## Finding the share of Ge replaced by Al at which TiSiGe (Fdd2) reaches a target density

The question here is at which share of Ge replaced by Al the density of TiSiGe (Fdd2) reaches 4.1 g/cm³, within 0.1 g/cm³. Calculations with PW91 in GPAW are used to answer it. Within this work, runs are possible at 0, 25, 50, 75 and 100 % and at no other settings.

First, 50 % is tried, giving 4.5 g/cm³. The value is too high. Which way to move is not yet known from one run, so 100 % is tried next and gives 3.7 g/cm³. Linear estimation from the last two runs gives about 75 %. Of the available settings, 75 % lies nearest, and it yields 4.1 g/cm³. Since this result is close enough to the target of 4.1 g/cm³, the search ends.